At which biaxial strain in the (100) plane does the density of Ni8Si7Ge (Pm) come to 6.183 g/cm³? We accept results within 0.020 g/cm³. The calculations use r2SCAN in VASP 6.6.1. The runs are limited to -3, -1.5, 0, +1.5 and +3 %.

We start at 0 %. The result is 6.353 g/cm³. The result was too high, so the setting had to change. From physics, stretching a crystal usually lowers its density. This points to +1.5 %, which gave 6.263 g/cm³. A linear estimate from the last two runs gives about +2.8 %. The closest setting we have is +3 %. The run there gives 6.180 g/cm³. So the target of 6.183 g/cm³ is met within the tolerance. It took three runs.

Here are all the runs, from first to last.

```
strain (%)  density (g/cm³)
0                     6.353
1.5                   6.263
3                     6.180
```